## Choice of biaxial strain in the (001) plane for a target electronic permittivity of KNbO3 (P4mm)

For KNbO3 (P4mm), the biaxial strain in the (001) plane giving an electronic permittivity of 6.33 (within 0.02) is determined by LDA calculations in VASP 6.6.1. The available settings are limited to 0, +0.75, +1.5 and +2.25 %.

A first run at 0 % gives 5.99. With the value of the first run too low at the extreme setting, the search can proceed in one direction only. It continues with +0.75 %, giving 6.15.

The last two runs, joined by a straight line, point to about +1.59 %. The nearest setting, +1.5 %, gives 6.32. This is within tolerance of the target, 6.33, and the search ends after three runs.